Here the aim is to find, among 12 films that contain bromine, one with an electron affinity of 4.102 eV, within 0.100 eV. The calculations use PBEsol in GPAW 26.7.0 and cover one candidate at a time.

The following table collects known values. It lists the mean nearest-neighbour distance of each candidate, as found in earlier calculations.

```
candidate,crystal structure,film,mean nearest-neighbour distance (Å)
KAgBr2(10-10),P-3m1,3.7 Å,2.8563
LiAlBr4(100),Cmmm,16.8 Å,2.4542
Na2BrCl(110),P4/mmm,11.5 Å,2.8302
Cs2Ga2Br3Cl3(110),Fmm2,7.5 Å,2.5605
CuAgBrCl(11-20),P3m1,6.0 Å,2.3714
PbBr2(100),rutile,17.6 Å,2.9282
Si4Br(0001),–,"13 Å, H-capped, Br at the surface",2.3011
Ge3Br(111),–,"10 Å, H-capped, Br at the surface",2.3861
Hg2PBr(11-20),R3m,6.4 Å,2.4624
AgBi2S3Br(010),P2_1/m,8.0 Å,2.5553
Cs2NaBr3(11-20),P-3m1,4.7 Å,3.1171
YTlBr4(010),Cmmm,15.7 Å,2.8334
```

Earlier results for films that contain bromine show that those with a larger mean nearest-neighbour distance mostly have a smaller electron affinity. This guides the choice. KAgBr2(10-10) is the first candidate. Its electron affinity is 2.986 eV. This lies below the target. A crystal with a smaller mean nearest-neighbour distance is tried next: Cs2Ga2Br3Cl3(110), at 2.5605 Å. The result is 3.108 eV. Since this is too low, CuAgBrCl(11-20) is chosen next. Its mean nearest-neighbour distance, 2.3714 Å, is smaller. It gives 4.094 eV. That matches the target. No further crystal needs to be checked.